Among 11 crystals of space group C2/m, we search for a Debye temperature of 339 K, with a tolerance of 4 K. The Debye temperature is calculated for one candidate after another, with EAM in LAMMPS. We already know the mean atomic mass for all candidates. The table shows these values.

```
candidate	mean atomic mass (u)
Ta4Co7Cu	99.99
Fe2Ni5	57.88
Ni4Pd	68.24
Fe3Pd	68.49
Fe5CoNi4	57.29
Ni2Cu5	62.16
Co3Pd2	77.93
Fe3Ni2	56.98
NiCu6	62.85
FeNi6	58.29
Al7Ni	30.95
```

Among crystals of space group C2/m, a higher mean atomic mass mostly goes with a lower Debye temperature. This is known from earlier results. It guided my choice.

We start with FeNi6. The result is 442 K.

Since the result is too high, we look for a higher mean atomic mass. Co3Pd2 has 77.93 u. Its result is 339 K.

This is within the tolerance. So this crystal is the one, found after two runs.